This search looked for a crystal among 9 sheets that contain selenium with a minimum direct gap of 0.89 eV, within 0.07 eV. The minimum direct gap was computed one candidate at a time, with PBE+D3 in VASP 6.6.1.

The following table gives the mean nearest-neighbour distance of the candidates, which had been calculated earlier.

```
candidate	form	mean nearest-neighbour distance (Å)
SnSeS	single layer	2.65
Bi2Te2Se	3 layers	3.07
Sb2Se3	2 layers	2.68
Al2SeS	single layer	2.39
GaInSe2	turned 180°, Se over a hollow	2.58
In2SeS	single layer	2.60
Ga2SeS	single layer	2.42
Bi2Se3	parallel, Se over a deeper Se	2.91
As2Se3	2 layers	2.67
```

The choice was guided by earlier results for sheets that contain selenium, in which a larger mean nearest-neighbour distance was mostly found together with a smaller minimum direct gap.

The first calculation was for Bi2Se3, and the result was 0.52 eV.

The value was too low. The next candidate therefore had a smaller mean nearest-neighbour distance: Sb2Se3, with 2.68 Å, which gave 0.88 eV.

Since this was close enough to 0.89 eV, this crystal was the one looked for and the search ended after two runs.